Finding a crystal with a chosen minimum direct gap among crystals that contain rubidium

The task is to find, among 14 crystals that contain rubidium, a crystal with a minimum direct gap of 1.9 eV, to within 0.3 eV. Each candidate is calculated separately with mBJ in VASP. These results rest on structures relaxed with r2SCAN, which is another method than the one used here. The mean atomic mass is already known for every candidate. It is listed below.

```
candidate,structure,mean atomic mass (u)
RbCuO,I4/mmm,55
Rb2InAgCl6,Fm-3m,61
Rb2KAsF6,Fm-3m,40
Rb2AgBiCl6,Fm-3m,70
Rb2SnPbF6,P4/mmm,61
RbCdP,P4/nmm,76
RbZnF3,cubic perovskite,42
Rb2CaH4,I4/mmm,31
RbAlC2O6,R-3,23
Rb2KScF6,Fm-3m,37
Rb2Au2I5Cl,Cm,123
RbAlSiO4,P6_3,29
RbKInAgCl6,F-43m,56
Rb2GePbO4,C2,64
```

Among crystals that contain rubidium, a higher mean atomic mass has mostly gone with a smaller minimum direct gap in earlier results. This helps us decide which candidate to try. Our first calculation is for RbAlSiO4. The minimum direct gap is 7.5 eV. Too high. To bring the value down, we move to a higher mean atomic mass. The next candidate is RbCdP with 76 u, and it gives 1.6 eV. We are now within the tolerance, so this is the crystal the search was meant to find.